At which share of In replaced by Al does the lattice parameter c of In2AsP (Cm) reach 6.8971 Å, within 0.0300 Å? Calculations with PBE in VASP 6.6.1 answer this. Calculations can be done at 0, 25, 62.5, 75 and 100 % and at no other setting.

A first calculation at 75 % yields 7.0071 Å. The value is too high. Since a single run does not show the direction, a second one follows at 62.5 % and gives 7.0787 Å.

A straight line through the last two runs reaches the target at about 94 %. The nearest setting available is 100 %, which gives 6.8810 Å. This agrees with 6.8971 Å to within the tolerance, and the search is complete.